Selecting from crystals that contain fluorine by density

Which of the 11 crystals that contain fluorine has a density of 3.453 g/cm³, within 0.080 g/cm³? We calculate the density of one candidate after another with PBEsol in VASP. The following list gives the known mean atomic mass for all candidates.

| candidate | structure | mean atomic mass (u) |
|---|---|---|
| BaZn2F6 | P-3m1 | 42.5 |
| Rb3NaF4 | Pm-3m | 44.4 |
| CsNaMnF6 | F-43m | 36.1 |
| LiVF4 | I4_1md | 22.3 |
| K2AgPdF6 | Fm-3m | 40.6 |
| RbZnF3 | cubic perovskite | 41.6 |
| Li2VF6 | P4_2/mnm | 19.9 |
| ZnF2 | P3_121 | 34.5 |
| Li2CrF6 | P4_2/mnm | 20.0 |
| KPbF3 | cubic perovskite | 60.7 |
| Mg2CuAuF6 | Fm-3m | 42.3 |

Earlier results for crystals that contain fluorine show that those with a higher mean atomic mass mostly have a higher density, and we use this to guide the choice of the next candidate.

K2AgPdF6 is calculated first, and its density is 4.302 g/cm³. Since the result is above the target, we turn to a crystal with a lower mean atomic mass, namely ZnF2 (34.5 u). It gives 3.811 g/cm³. The result is too high, so we pick LiVF4, which has a lower mean atomic mass of 22.3 u. Its calculation gives 3.462 g/cm³. This crystal satisfies the target of 3.453 g/cm³, which ends the search.